### Selection of crystals that contain yttrium by band gap

PBEsol calculations in VASP 6.6.1 are used to find, among 14 crystals that contain yttrium, one with a band gap of 3.970 eV. A result within 0.200 eV counts as a match. Candidates are calculated one by one.

The formation energies of the candidates come from earlier calculations. They are as follows.

```
candidate    structure  formation energy (eV/atom)
LaYO3           P2_1/m                     -3.5766
Y2MgS4          spinel                     -1.9241
Ca2Y2Sb2C        P-6m2                     -0.4685
YNi5            P6/mmm                     -0.3248
K2Y2S3O             Pm                     -2.1122
Lu3Y3Ta2O14         C2                     -3.4892
YNi3              R-3m                     -0.4075
LuY2B6            R-3m                     -0.6603
Y2MnCrO6         P-6m2                     -2.7221
Y2GaInN4            Pm                     -0.8826
KYSn2O6         P4/mmm                     -2.1465
YPb2            P6/mmm                     -0.2599
LaYAl2O6          Imm2                     -3.4381
Na3Lu2YS6         C2/m                     -1.8620
```

Among crystals that contain yttrium, those with a higher formation energy mostly have a smaller band gap. The search uses this as a guide. Lu3Y3Ta2O14 is calculated first. It gives 3.373 eV. This is too low. A crystal with a lower formation energy is next: LaYO3, with -3.5766 eV/atom. It gives 3.940 eV. The crystal meets the target. No further candidates are needed.